The task: find one of 13 crystals that contain tin whose band gap is 0.45 eV, within 0.10 eV. We calculate candidates one by one with LDA in VASP.

For each candidate, earlier calculations provide the mean nearest-neighbour distance. We list these values below.

| candidate | mean nearest-neighbour distance (Å) |
|---|---|
| HfSnN2 (Ima2) | 2.0639 |
| VSnPbC (P3m1) | 2.1884 |
| ZrSnPb2O6 (P4mm) | 2.1217 |
| ZnSnP2 (Aem2) | 2.3683 |
| InAuSn (Cm) | 2.8169 |
| InCuSn (Cm) | 2.6889 |
| HfSnTe2S2 (Pm) | 2.6283 |
| Ca2HfSnO6 (P2_1/c) | 2.1004 |
| TaSn2BiO6 (Fm-3m) | 2.1927 |
| Si5Sn (Imm2) | 2.3730 |
| Sc2GeSnO7 (Cm) | 1.8662 |
| Si5Sn (P3m1) | 2.3749 |
| Cs2SnCl6 (Fm-3m) | 2.6817 |

Earlier results for crystals that contain tin show that those with a larger mean nearest-neighbour distance mostly have a smaller band gap. We use this to guide the choice. InCuSn goes first. It gives 0.00 eV. The value falls short. We choose HfSnTe2S2, whose mean nearest-neighbour distance of 2.6283 Å is smaller. The calculation yields 0.00 eV. We need a higher value, so we move to a smaller mean nearest-neighbour distance. Si5Sn (P3m1) has 2.3749 Å and gives 0.00 eV. Too low. ZnSnP2 has a smaller mean nearest-neighbour distance, 2.3683 Å. Its result is 0.49 eV. This is within the tolerance of the target, and the search stops after four runs.